# Selection by maximum zone-centre phonon frequency without LO shift within crystals that contain arsenic

This section reports on a search among 13 crystals that contain arsenic for one with a maximum zone-centre phonon frequency without LO shift of 349 cm⁻¹, with a tolerance of 20 cm⁻¹. Each candidate is calculated in turn with PET-OMat-S in UPET. The search can draw on the mean atomic mass, which is known for each candidate and listed below.

| candidate | structure | mean atomic mass (u) |
|---|---|---|
| ZnInAsTe | R3m | 96 |
| In5AsP4 | R3m | 77 |
| Co6AsP | C2 | 57 |
| Al3Ga2As3N2 | Cm | 47 |
| Mg3Pt3As4 | P-43m | 96 |
| VCrAs2 | P-3m1 | 63 |
| Ga5As4N | R3m | 66 |
| AlGa3SbAs3 | Pm | 73 |
| In2B2SbAs2P | Pmm2 | 69 |
| MgSiAs2 | Pna2_1 | 51 |
| Al2InAs2P | I-4m2 | 58 |
| GaIn7Sb7As | R3m | 113 |
| WAsO4 | I4_1/a | 54 |

Earlier results for crystals that contain arsenic show that those with a higher mean atomic mass mostly have a lower maximum zone-centre phonon frequency without LO shift, and this guides the choice of candidates.

The search started from GaIn7Sb7As, for which the calculated maximum zone-centre phonon frequency without LO shift is 194 cm⁻¹.

The result lies below the target. Accordingly, ZnInAsTe was selected, whose mean atomic mass of 96 u is lower. Its calculation yielded 213 cm⁻¹.

Because the result is too low, a candidate with a lower mean atomic mass followed, namely In5AsP4 with 77 u. The calculated value is 314 cm⁻¹.

Joining the last two results by a straight line gives a mean atomic mass of about 70 u for the target. Among those left, In2B2SbAs2P (69 u) is nearest, and its result was 538 cm⁻¹.

The last two results, taken on a straight line, point to a mean atomic mass of approximately 76 u. This is best matched among the remaining crystals by AlGa3SbAs3, with 73 u. The result was 340 cm⁻¹.

This crystal is therefore the one sought, and the search is concluded after five runs.